# A search over films that contain palladium for a chosen net spin moment per atom

Which of 10 films that contain palladium has a net spin moment per atom of 0.653 μB, give or take 0.040 μB? To answer this, we calculate the net spin moment per atom of one candidate after another, using PBE in VASP 6.6.1.

Earlier calculations already give the mean nearest-neighbour distance for each candidate, as listed in the following table.

\begin{tabular}{lrrr}
\hline
candidate & crystal structure & film & mean nearest-neighbour distance (Å) \\
\hline
NiPd2Pt2(100) & – & 8 Å, Ni at the surface & 2.607 \\
Fe2Ni2Pd(001) & – & 13 Å, Pd at the surface & 2.490 \\
Co2Pd(10-10) & P6\_3/mmc & 3.6 Å & 2.423 \\
Ni5Pd2(110) & – & 9 Å, Pd at the surface & 2.477 \\
CoNiPd(11-20) & P3m1 & 5.3 Å & 2.419 \\
CoPd3(111) & Cu3Au type & 8.9 Å & 2.641 \\
Ni3Pd2(001) & C2/m & 5.5 Å & 2.444 \\
Ni2Pd(10-10) & CdI2 type & 4.6 Å & 2.429 \\
Co4Pd(010) & Immm & 3.5 Å & 2.394 \\
NiPd(11-20) & R-3m & 9.4 Å & 2.539 \\
\hline
\end{tabular}

We can guide the search with a trend seen in earlier results for films that contain palladium: where the mean nearest-neighbour distance is larger, the net spin moment per atom is mostly smaller.

As a first candidate we take CoNiPd(11-20), which gives 0.980 μB. Since we are above the target, the next candidate should have a larger mean nearest-neighbour distance. We choose Ni5Pd2(110), whose mean nearest-neighbour distance is 2.477 Å, and get 0.579 μB. A straight line through the last two results puts the target at a mean nearest-neighbour distance of about 2.466 Å. Of the candidates left, Ni3Pd2(001) is closest, at 2.444 Å. It gives 0.595 μB. Because the value is below the target, we look for a smaller mean nearest-neighbour distance and take Ni2Pd(10-10) (2.429 Å). Its result is 0.631 μB. That makes this crystal the one sought, and no further candidates need to be checked.